**Matching a wanted density within crystals of space group P6_3mc that contain selenium: a computational search**

We search 11 crystals of space group P6_3mc that contain selenium for one with a density of 13.4 g/cm³ (to within 0.1 g/cm³), calculating candidates one by one with PBE in the unnamed code. For all candidates, the mean atomic mass is known in advance:

\begin{tabular}{lr}
\hline
candidate & mean atomic mass (u) \\
\hline
CaPtSe2 & 98 \\
PbSe & 143 \\
Cd3TeSe2 & 104 \\
W2Se & 149 \\
Cd3Te2Se & 112 \\
Zn2CdSe3 & 80 \\
Cd3Se2S & 88 \\
Be3Se2S & 36 \\
ScInTeSe & 92 \\
Mg2CdSe3 & 66 \\
Zn4SeO3 & 49 \\
\hline
\end{tabular}

In earlier results for crystals of space group P6_3mc that contain selenium, candidates with a higher mean atomic mass were mostly those with a higher density. This informs which one we try next.

Be3Se2S comes first, and its density is 3.7 g/cm³. The result is below the target. Next is W2Se, with a higher mean atomic mass of 149 u, giving 13.4 g/cm³. The search ends here, since this crystal is the one that matches 13.4 g/cm³.